At which biaxial strain in the (001) plane does the strain normal to the plane of Ga2AsP (P-4m2) reach −1.848 %, within 0.200 %? I ran PBEsol calculations in VASP to find out. Calculations were possible at -2, -1, +1 and +2 %, and at no other settings.

The first calculation, at −1 %, gives 0.890 %.

A crystal that is stretched in a plane usually gets thinner across it. Given that the value is too high, +2 % is the sensible next setting, and it gives −1.824 %. So +2 % it is, with −1.824 %, close enough to −1.848 %. That took two runs.